The task is to find a shear strain between [100] and [001] for KMgBi (P4/nmm). At that shear strain between [100] and [001], the mean nearest-neighbour distance should be 3.238 Å, within 0.001 Å. Calculations with PBE in VASP 6.6.1 answer this. The settings at which a calculation may be performed are restricted to 0, +0.75, +1.5 and +2.25 %.

The search begins at 0 %. There the value is 3.246 Å. The first value was too high. It came from a setting at the end of the range. Every other setting lies on the same side. We try +0.75 % and get 3.242 Å. A linear estimate from the last two runs points to about +1.50 %. The run at +1.5 % is the nearest possible. Its value is 3.238 Å. The value is close enough to the target. No further runs are needed.